## Tuning the minimum direct gap of AlGa6As4P3 (R3m) through the biaxial strain in the (0001) plane

At which biaxial strain in the (0001) plane does the minimum direct gap of AlGa6As4P3 (R3m) come to 1.033 eV, within 0.020 eV? This question is answered here with PBEsol calculations in VASP. Only the settings -1, 0, +1 and +2 % were available for the runs.

At 0 %, the first calculation gives 0.932 eV. As the value so far is too low and one run gives no direction, a second calculation at +2 % was carried out, with the result 0.653 eV.

A straight line through the last two runs reaches the target at about -0.7 %, so the next run was made at the nearest available setting, -1 %, which gives 1.032 eV. This meets the target of 1.033 eV within the tolerance, which brought the search to an end.